Problem: at which biaxial strain in the (110) plane does the in-plane stress of ZrV2 (cubic Laves) reach 0.03 GPa, within 0.01 GPa? Calculations with SevenNet-l3i5 in SevenNet 0.13.0 answer this. Runs can be carried out at -1, -0.5, +0.5 and +1 % and at no other setting.

A first calculation at +1 % returns 0.05 GPa. The last result is too high, and more stretching needs more tensile stress. Accordingly, +0.5 % is tried next. It yields 0.03 GPa. The deviation from the target 0.03 GPa is within the tolerance. The search ends here.